For TaNbAl2O8 (Cm), the aim is a strain normal to the plane of 1.0 %, within 0.1 %, by adjusting the biaxial strain in the (001) plane. Each run is calculated with PBE in VASP. No settings other than -1.5, -0.75, +0.75 and +1.5 % were accessible to the calculations.

A first calculation at +1.5 % gives -0.9 %. The value so far is too low. Since a crystal that is stretched in a plane usually gets thinner across it, the next setting is +0.75 %, which gives -0.4 %. A linear estimate from the last two runs puts the target near -1.35 %. The closest setting available is -1.5 %, which gives 1.0 %. With this value inside the tolerance, no further runs are needed.